I am looking for the strain along [001] under uniaxial stress at which the volume per atom of YN (rock salt) comes to 14.493 Å³ (within 0.010 Å³), using PBEsol in Quantum ESPRESSO. For this question I am limited to the settings -1, 0, +1 and +2 %, and I cannot place runs between them.

At 0 % I get 14.318 Å³.
The value so far was too low. Since stretching a crystal usually gives it more volume, I moved to +2 %, on the side this points to, and obtained 14.496 Å³.
Since this is within the tolerance, no further runs were needed.